Matching a target lattice parameter a of WSnSe4 (P2/m) through adjustment of the pressure

Calculations with rev-vdW-DF2 in VASP 6.6.1 are used to find the pressure at which the lattice parameter a of WSnSe4 (P2/m) matches 5.6306 Å, with a tolerance of 0.0100 Å. Runs were possible at 0, 1, 2 and 4 GPa only, and the discussion below is confined to these settings.

The search begins at 0 GPa, where the result is 5.8022 Å. At 2 GPa, the calculation gives 5.6311 Å. This setting was selected because the preceding value was too high and because pressure usually shortens the lattice parameters. With this result, the target of 5.6306 Å is met within the tolerance, and the search concludes after two runs.